## Which of the crystals of space group P2/m has the wanted volume per atom

The task is to find, among 15 crystals of space group P2/m, a crystal with a volume per atom of 20.4 Å³, give or take 0.4 Å³. We compute the candidates one by one with PET-OMat-S in UPET.

Known values of the mean atomic mass for the candidates:

| candidate | mean atomic mass (u) |
|---|---|
| Mn2FeNi | 56 |
| Ti2CoRuSi8 | 40 |
| Y4Sc3GaN8 | 42 |
| ZrHfCr2N4 | 54 |
| Cd3Ni4Ge3 | 79 |
| La2Fe3Ru3Si4 | 72 |
| Fe7Co6Ni | 57 |
| LaAlGaAu3 | 138 |
| ZrNbMo2N4 | 54 |
| Co2CuAgSn4 | 96 |
| CoNiPt | 104 |
| ZrHf2WN4 | 86 |
| CoNiRu2 | 80 |
| TiNb5 | 85 |
| ZnGaHgBi2 | 151 |

In crystals of space group P2/m, a larger volume per atom mostly goes with a higher mean atomic mass, according to earlier results. This guides the search.

1. First candidate: Cd3Ni4Ge3, with 16.1 Å³.
2. Below target. CoNiPt has a higher mean atomic mass, 104 u, and gives 12.6 Å³.
3. Against the rule of thumb, CoNiPt moves away from the target. The mean atomic mass is not all that matters. Since the result is too low, the next candidate has a higher mean atomic mass: ZnGaHgBi2, at 151 u, giving 29.4 Å³.
4. The linear estimate is a mean atomic mass of about 126 u. The closest remaining candidate is LaAlGaAu3, at 138 u, which gives 20.3 Å³.

The result meets the target of 20.4 Å³, so this is our crystal.